### Finding the biaxial strain in the (0001) plane that gives InAlN2 (P3m1) the wanted density

We want the biaxial strain in the (0001) plane at which InAlN2 (P3m1) has a density of 5.53 g/cm³, within 0.01 g/cm³. The calculations for this are done with PET-OMAD-S in UPET. One practical point before we go on: calculations can be done only at -3, -2, -1 and 0 %.

At 0 %, the first calculation gives 5.46 g/cm³.

Our result is too low, so we need to move the setting. We know that stretching a crystal usually lowers its density. That points us to -1 %, which gives 5.53 g/cm³.

That is close enough to the target of 5.53 g/cm³, so the search stops here after two runs.